A scan over the biaxial strain in its plane to reach a wanted mean nearest-neighbour distance for WMoTe4 (single layer)

We want to find the biaxial strain in its plane that brings the mean nearest-neighbour distance of WMoTe4 (single layer) to 2.727 Å, give or take 0.001 Å, using r2SCAN in GPAW. Runs can be done at -0.8, 0, +0.8 and +1.6 %, but not at any setting in between or beyond.

We start at 0 % and get 2.722 Å. The value we have is too low, and we know that stretching a crystal usually moves its atoms apart. That points us to +1.6 %. This run gives 2.733 Å.

A straight line through the last two runs reaches the target at about +0.73 %. The nearest available setting is +0.8 %, which gives 2.727 Å. That meets the target of 2.727 Å. The search is complete after three runs.